At which biaxial strain in the (001) plane does the band gap of CdSi2SnO7 (C2) reach 2.69 eV, within 0.01 eV? We answer this with PBE calculations in Quantum ESPRESSO. The choice is restricted to the settings -1.5, -0.75, 0, +0.75 and +1.5 %, since runs are possible at these values only.

Our first run is at 0 % and gives 2.62 eV. The value is below the target. One run alone cannot tell us the direction, so we try −0.75 % next and obtain 2.69 eV. The result falls within the tolerance, which completes the search in two runs.